## Finding the strain along [001] under uniaxial stress that gives In3Ru (P4_2/mnm) a chosen density

At which strain along [001] under uniaxial stress does the density of In3Ru (P4_2/mnm) reach 8.47 g/cm³, within 0.01 g/cm³? Calculations with PBEsol in VASP answer this. Calculations are available only at -3, -1.5, 0, +1.5 and +3 %.

Starting at +3 %, the value is 8.28 g/cm³. So far the result is too low, and stretching a crystal usually lowers its density. The search therefore continues with +1.5 %, giving 8.33 g/cm³.

A straight line through the last two runs reaches the target at about -2.7 %. The nearest available setting, -3 %, gives 8.47 g/cm³. The search therefore ends, since the result is within the tolerance.